### A target formation energy sought within crystals that contain tin

Which of 10 crystals that contain tin has a formation energy of −0.3569 eV/atom, to within 0.0800 eV/atom? Candidates are calculated one after another with SevenNet-0 in SevenNet. For each candidate, the volume per atom is available from earlier work and appears in the table below.

| candidate | structure | volume per atom (Å³) |
|---|---|---|
| Sn2Te2SeS | C2/m | 30.25 |
| Si3Sn6Pb | Cm | 31.81 |
| SiSn3 | I-42d | 25.85 |
| GaAgSn2O6 | R3 | 12.32 |
| Mg2SiSnN4 | Pc | 12.56 |
| BaGa4Sn | P3m1 | 24.99 |
| MgZnGeSnO6 | R3 | 11.05 |
| Cd2SnTe2Se | Imm2 | 28.33 |
| SiGeSn2O8 | C2 | 17.65 |
| TiSnPb2O6 | P4mm | 14.92 |

In earlier results for crystals that contain tin, those with a larger volume per atom have, for the most part, a higher formation energy. The selection of candidates takes this into account.

For the first candidate, SiGeSn2O8, the calculation yields −1.8051 eV/atom.

This lies below the target. With its larger volume per atom of 31.81 Å³, Si3Sn6Pb is calculated next and gives 0.1809 eV/atom.

Linear estimation from the two latest results points to a volume per atom near 27.98 Å³. The remaining candidate closest to this is Cd2SnTe2Se (28.33 Å³), for which the result is −0.3730 eV/atom.

This lies within the tolerance around the target of −0.3569 eV/atom, so this crystal is the one sought. The search required three runs.